Searching crystals that contain gallium for a desired Young's modulus

We searched 9 crystals that contain gallium for a Young's modulus of 73.6 GPa (within 10.0 GPa). The Young's modulus of each candidate was computed in turn with PBEsol in VASP.

The following table collects the volume per atom for each candidate, as obtained in earlier calculations.

```
candidate      structure  volume per atom (Å³)
Al3Ga2InAs3P3         Cm                22.307
ScAl3Ga2N6          C2/m                 9.180
Sc4AlGaN6           C2/m                10.500
Ga4SbAsP2           Pmm2                22.642
GaHgO2          P6_3/mmc                13.066
GaB3SbAs3           Pmm2                16.760
Ga4AsP3             Amm2                20.691
ZnGa2Te4             I-4                29.589
AlGa2In3P6            Pm                22.654
```

For crystals that contain gallium, earlier results indicate that the Young's modulus is mostly lower where the volume per atom is larger. We rely on this when choosing candidates. Calculating Ga4SbAsP2 first, we find a Young's modulus of 108.0 GPa. Being above the target, this calls for a candidate with a larger volume per atom. AlGa2In3P6, at 22.654 Å³, gives 102.1 GPa. The value lies above the target, so we move to ZnGa2Te4, whose larger volume per atom of 29.589 Å³ should help. It gives 53.6 GPa. None of the candidates left untried has a volume per atom between 22.654 Å³ and 29.589 Å³, which is where the results and the search rule place the crystal we want. We therefore close the search without a match. Of all the crystals computed, ZnGa2Te4 came nearest, at 53.6 GPa.